# The lattice parameter a of BAsO4 (I-4) as a function of pressure: work so far

At which pressure does BAsO4 (I-4) reach a lattice parameter a of 4.189 Å, within 0.010 Å? We settle this with r2SCAN calculations done in GPAW. We can run the calculation at 0, 3, 6 and 9 GPa, but not at settings between these values.

The search begins at 3 GPa, with a result of 4.379 Å. Our current value was too high. Physics helps here: pressure usually shortens the lattice parameters. That fixes the side of the next setting, 6 GPa, and the run there gave 4.281 Å. The last two runs define a straight line that crosses the target at about 8.8 GPa. At 9 GPa, the closest setting we can use, the result is 4.188 Å. This result is inside the tolerance, so the search is complete.